On finding a specified band gap among crystals of space group I-42m that contain selenium

This section searches 11 crystals of space group I-42m that contain selenium for a band gap of 1.0 eV within 0.1 eV, calculating one candidate at a time with PBE in the unnamed code. The volume per atom of each candidate is known from earlier calculations and is listed in the following table.

```
candidate   volume per atom (Å³)
RbAg2SnSe4                 29.34
Zn4Se3S                    22.66
Mg3CdSe4                   27.59
Zn4SeO3                    14.53
Zn4SeS3                    20.97
Cd4Se3S                    28.76
Zn3BeSe4                   21.83
Cd3HgSe4                   29.96
ZnBe3Se4                   18.76
CdHg3Se4                   30.43
Cu2ZnSnSe4                 23.92
```

Among crystals of space group I-42m that contain selenium, a larger volume per atom has mostly gone with a smaller band gap in earlier results, and the choice is made accordingly.

The search begins with Mg3CdSe4. Its band gap is 2.0 eV.

Since the value is too high, the search moves to a larger volume per atom and takes CdHg3Se4 (30.43 Å³), which yields 0.0 eV.

A straight line through the last two results places the target at a volume per atom of about 29.01 Å³. Of the remaining candidates, Cd4Se3S comes nearest (28.76 Å³), and it gives 0.6 eV.

For the target of 1.0 eV, the required volume per atom lies between 27.59 Å³ and 28.76 Å³, as follows from the results collected and the rule applied in the search. No untried candidate has a volume per atom within these bounds, so the search closes with no match. The closest result was that of Cd4Se3S, 0.6 eV.